At which pressure does the volume per atom of ScInN2 (R-3m) come to 11.543 Å³, within 0.020 Å³? Calculations with PBEsol in VASP answer this. Runs are available only at the following settings: 0, 2, 4 and 6 GPa.

A first calculation at 0 GPa returns 11.880 Å³. Value so far: too high. Known behaviour: pressure lowers the volume per atom. Next setting: 2 GPa, result 11.763 Å³. A straight line through the last two runs reaches the target at about 5.8 GPa. The nearest available setting is 6 GPa, which gives 11.541 Å³. The result meets the target of 11.543 Å³ within tolerance. The search ends after three runs.

The following table records each run described above, in the order performed.

```
pressure (GPa)  volume per atom (Å³)
0                             11.880
2                             11.763
6                             11.541
```